Finding the strain along [110] under uniaxial stress that gives BaSn3Pb2O9 (P4/mmm) a chosen density

Using SevenNet-l3i5 in SevenNet, I searched for the strain along [110] under uniaxial stress at which BaSn3Pb2O9 (P4/mmm) has a density of 8.10 g/cm³, within 0.01 g/cm³. I can only run the calculation at the following settings: 0, +1.5, +3 and +4.5 %.

A first calculation at 0 % gives 8.16 g/cm³.

So far the value is too high. Since stretching a crystal usually lowers its density, I moved to +1.5 %, which gives 8.10 g/cm³.

The result meets the target of 8.10 g/cm³ within the tolerance, so the search ends after two runs.